UPET calculations with PET-OMat-S guide the search. The target is a mean nearest-neighbour distance of 3.2254 Å for YHg (CsCl type), within 0.0020 Å. We vary the biaxial strain in the (001) plane. Our data set gives results at -2, -1, 0, +1 and +2 % only.

The search starts at -2 %, with a result of 3.2124 Å.

Here stretching a crystal usually moves its atoms apart. Our result is too low, so 0 % is the sensible next step. It yields 3.2262 Å.

That is close enough to 3.2254 Å, and we stop here after two runs.